### A target band gap among crystals that contain potassium

The target is a band gap of 0.68 eV, with a tolerance of 0.10 eV, among 11 crystals that contain potassium. Each candidate is calculated in turn with WC in GPAW. All structures were first relaxed with r2SCAN, and these relaxed structures were used here.

The following table lists the known mean atomic mass of each candidate.

```
candidate                 mean atomic mass (u)
K2GaBO4 (F-43m)                           27.8
KNiF3 (cubic perovskite)                  31.0
K2SnPbF6 (P4/mmm)                         51.8
KScZr2O6 (Amm2)                           36.2
K2S (antifluorite)                        36.8
K2TaNbO6 (Cm)                             44.8
KScHf2O6 (Amm2)                           53.7
K2PbP3 (R-3m)                             63.1
KYHf2O6 (Amm2)                            58.1
K2WBr3Cl3 (Fmm2)                          67.6
K6Au2Si3Ge5 (Pm)                          67.2
```

Among crystals that contain potassium, a higher mean atomic mass has mostly gone with a smaller band gap in earlier results, and the search uses this as a guide. The first candidate is K2TaNbO6, and its band gap comes out as 2.14 eV. The result exceeds the target. Moving to a higher mean atomic mass, the next candidate is KYHf2O6 (58.1 u), which gives 3.93 eV. This does not fit the rule of thumb: the result for KYHf2O6 is further from the target, showing that mean atomic mass alone does not settle it. The search continues. With the result too high, K2WBr3Cl3 follows, having a higher mean atomic mass of 67.6 u. It gives 0.00 eV. By a linear estimate from the last two results, the target corresponds to a mean atomic mass of about 66.0 u. Among those left, K6Au2Si3Ge5 is nearest with 67.2 u. It gives 0.64 eV. This is the crystal that was looked for, so the search ends here.